The question here is at which biaxial strain in the (001) plane the band gap of Si2SnC3 (Cm) reaches 1.039 eV, within 0.010 eV. Calculations with PBE in VASP answer it. One thing to be aware of is that the setting cannot be varied freely. Runs are possible at -1.5, -0.75, 0, +0.75 and +1.5 % and at no other values.

I started at +0.75 %, which gives 0.985 eV.
Too low so far. To see which way the value moves, a second run was made at 0 %, with the result 0.926 eV.
The last two points, joined by a straight line, hit the target at about +1.44 %. The nearest setting to that is +1.5 %, which comes out at 1.035 eV.
That is close enough to 1.039 eV, so no further runs were needed.